At which biaxial strain in the (001) plane does the effective hole mass of BaSn2PbO6 (I-42m) reach 2.219 mₑ, within 0.060 mₑ? I answer this with PBE calculations in CP2K 2026.2. Only the following settings can be used for a run: -3, -1.5, 0 and +1.5 %.

I start at 0 %, which gives 1.640 mₑ.

The value is below the target. With a single run I cannot tell which direction raises it, so I try -1.5 % next and get 1.304 mₑ.

From the last two runs, a linear estimate gives roughly +2.6 %. I use +1.5 %, as close as the settings allow, and get 2.203 mₑ.

This result is close enough to the target of 2.219 mₑ, and I end the search after three runs.